Aim: find the pressure at which Ni5Ge3 (C2/c) has a lattice parameter a of 10.52 Å (tolerance 0.02 Å). Method: PW91, run in SIESTA. Calculations are limited to the settings 0, 5, 10, 15 and 20 GPa.

Began at 0 GPa and got 10.89 Å.
The result is too high, and pressure usually shortens the lattice parameters. Moved to 5 GPa accordingly, which gives 10.79 Å.
The last two runs, joined by a straight line, meet the target at roughly 18.5 GPa. Using 20 GPa, the nearest available, gives 10.53 Å.
Inside the tolerance, so search finished. Total: three runs.